# Progress on matching a set minimum direct gap among crystals of space group P-4m2

Which of 10 crystals of space group P-4m2 has a minimum direct gap of 2.670 eV, within 0.060 eV? To answer this, we calculated the minimum direct gap of the candidates one at a time, with HSE06 in VASP 6.6.1.

Earlier calculations have already given the formation energy for every candidate, and these values are collected in the following table.

| candidate | formation energy (eV/atom) |
|---|---|
| AlAgSe2 | −0.739 |
| Be4Te3Se | −0.579 |
| Al3CuAs2Se2 | −0.719 |
| Zn2SeS | −0.898 |
| AlAgS2 | −0.856 |
| GaBN2 | −0.605 |
| B2SbP | 0.055 |
| B2PN | −0.342 |
| Zn3CdSe4 | −0.831 |
| AlAgTe2 | −0.469 |

The selection was guided by the trend seen earlier for crystals of space group P-4m2, in which a higher formation energy mostly comes with a smaller minimum direct gap.

The first candidate was Zn3CdSe4, whose minimum direct gap came out as 2.019 eV.

The result was too low. We therefore chose a candidate with a lower formation energy, Zn2SeS with −0.898 eV/atom, and obtained 2.691 eV.

With this result the sought crystal had been found, and no further candidates were examined.